### Finding a crystal with the wanted maximum zone-centre phonon frequency without LO shift among crystals that contain titanium

The goal is a maximum zone-centre phonon frequency without LO shift of 960.8 cm⁻¹, within 30.0 cm⁻¹, among 15 crystals that contain titanium. We calculate candidates one by one with PET-OMat-S in UPET 0.3.1.

We start from the volume per atom of each candidate, which earlier calculations provide. These values appear in the table below.

\begin{tabular}{lrr}
\hline
candidate & structure & volume per atom (Å³) \\
\hline
Ti2Co2SiGe & P-6 & 13.4 \\
TiVSi4 & P2\_1/m & 13.7 \\
TiMoSi & P3m1 & 16.1 \\
TiZnNi2 & Pmmm & 12.8 \\
Hf2TiNbO8 & C2/m & 12.1 \\
Zr2Ti5C3N4 & R3m & 10.7 \\
Ti2Si3C5 & P3m1 & 11.6 \\
TiPdSi4 & R-3m & 16.2 \\
HfTi3AlN3 & P-3m1 & 12.0 \\
Hf4TiWSi2O16 & P-4m2 & 11.9 \\
TiCr2Mo & Heusler & 13.7 \\
Ti2AlW & P4/mmm & 16.3 \\
TiTa3O8 & P2/m & 11.7 \\
CaTiCuH6 & F-43m & 11.0 \\
Ti2VSi5Ge & I4mm & 14.2 \\
\hline
\end{tabular}

For crystals that contain titanium, earlier results link a larger volume per atom to a lower maximum zone-centre phonon frequency without LO shift in most cases, and we pick candidates accordingly. We begin with TiVSi4 and obtain a maximum zone-centre phonon frequency without LO shift of 446.6 cm⁻¹. Too low, so we pick CaTiCuH6, with a smaller volume per atom of 11.0 Å³, and get 1573.5 cm⁻¹. From the last two points, a straight line gave about 12.5 Å³ for the volume per atom at the target. TiZnNi2, with 12.8 Å³, was nearest among those left and gave 289.9 cm⁻¹. A straight line through the last two results puts the target at a volume per atom of about 11.9 Å³. Of the crystals left, Hf4TiWSi2O16 comes nearest, with 11.9 Å³. It gives 978.6 cm⁻¹. This is the crystal we look for, and no further candidates are needed.